## Screening crystals of four elements for a target mean nearest-neighbour distance

Calculations with PBEsol, performed in VASP for one candidate at a time, are used to find which of 14 crystals of four elements has a mean nearest-neighbour distance of 2.1558 Å to within 0.0300 Å. As a basis for the selection, the table lists the previously known mean atomic mass of each candidate.

| candidate | structure | mean atomic mass (u) |
|---|---|---|
| GaIn3Te3Se | Immm | 109.49 |
| LuY3Ni4Sb4 | P-43m | 96.96 |
| LaCoAgSi2 | I-4m2 | 72.38 |
| Si3Ge2SnC2 | Amm2 | 46.53 |
| BeAg2SiS4 | C2 | 47.63 |
| CsSnI2Br | Imma | 117.06 |
| Al2In4Sb3As3 | P3m1 | 91.94 |
| MnCrSeS | P3m1 | 54.49 |
| CoPdRuSi6 | P3m1 | 48.33 |
| WSi2SnO8 | I-4m2 | 40.56 |
| MgCu5Se3S3 | P3m1 | 56.26 |
| TaNbMoP3 | P3m1 | 77.12 |
| Mn2ReSnC | P4/mmm | 85.36 |
| Fe4Co5NiRu2 | I4/mmm | 64.91 |

For crystals of four elements, earlier results indicate that the mean nearest-neighbour distance is mostly larger where the mean atomic mass is higher. This trend is used to choose the next candidate.

Starting with CsSnI2Br, one obtains a mean nearest-neighbour distance of 3.2231 Å.

As the result exceeds the target, the next candidate should have a lower mean atomic mass. Si3Ge2SnC2, at 46.53 u, is chosen and yields 2.0700 Å.

Drawing a straight line through the two most recent results, one expects the target at a mean atomic mass of roughly 51.78 u. Among those left, MnCrSeS (54.49 u) is nearest, and its result is 2.4778 Å.

According to a linear estimate based on the last two results, the target corresponds to a mean atomic mass of about 48.20 u. CoPdRuSi6, at 48.33 u, is the closest candidate remaining and gives 2.3455 Å.

This is too high, so a crystal with a lower mean atomic mass is taken next. The choice is BeAg2SiS4, with a mean atomic mass of 47.63 u, and it gives 2.1723 Å.

It is thus the crystal that was sought, and the search ends here.